There are 8 crystals of space group R-3m that contain hafnium to choose from. We want one with a Fermi velocity of 4.7 ×10⁵ m/s, give or take 0.1 ×10⁵ m/s. We calculate one candidate at a time with PBEsol in Quantum ESPRESSO.

Earlier calculations give the mean nearest-neighbour distance for each candidate. They are listed in the table below.

```
candidate  mean nearest-neighbour distance (Å)
HfTi                                     2.993
Hf2CN                                    2.274
CaHfAs2                                  2.759
ZrHf                                     3.141
Hf2HC                                    2.266
HfNb                                     3.020
Hf2CO                                    2.257
HfTaC2                                   2.245
```

I used a trend from earlier results for crystals of space group R-3m that contain hafnium. In these, a larger mean nearest-neighbour distance mostly comes with a lower Fermi velocity.

The search begins with CaHfAs2. Its Fermi velocity is 6.4 ×10⁵ m/s. That value is too high. We move to a larger mean nearest-neighbour distance and take ZrHf, whose mean nearest-neighbour distance is 3.141 Å. The result is 4.7 ×10⁵ m/s. The value is close enough to 4.7 ×10⁵ m/s. This crystal is the answer.